## Tuning the c-axis product of resistivity and mean free path of LiAl (Fd-3m) by strain along [111] under uniaxial stress

This search looks for the strain along [111] under uniaxial stress that gives LiAl (Fd-3m) a c-axis product of resistivity and mean free path of 49.60 ×10⁻¹⁶ Ω m², within 2.00 ×10⁻¹⁶ Ω m². All runs use PBEsol in the unnamed plane-wave code. The available settings are -3, -1.5, +1.5 and +3 %. No others can be run.

The first run is at −1.5 %. It gives 42.28 ×10⁻¹⁶ Ω m². The value lies below the target. A second run at +1.5 % should show the direction. It gives 25.25 ×10⁻¹⁶ Ω m². Drawing a straight line through the two latest runs points to about −2.8 %. So the next run is at −3 %, which gives 53.74 ×10⁻¹⁶ Ω m². Result: no available setting fits. The target of 49.60 ×10⁻¹⁶ Ω m² falls between −3 % and −1.5 %. Neither result is within the tolerance. Best result: −3 %, with 53.74 ×10⁻¹⁶ Ω m². A straight line between the two would hit the target near −2.5 %.